We ask at which pressure the Drude plasma energy of In (I4/mmm) reaches 10.95 eV, within 0.02 eV, and answer with PBEsol calculations in FLEUR. We restrict the search to 0, 0.5, 1 and 2 GPa, since these are the only settings at which a run is possible.

Our first setting is 0.5 GPa. It gives 10.83 eV. We fall short of the target, but one point does not tell us which way to move. A second run at 0 GPa gives 10.73 eV.

A straight line through the last two runs reaches the target at about 1.10 GPa. The nearest available setting is 1 GPa, which gives 10.94 eV. This is within the tolerance, so the search stops here.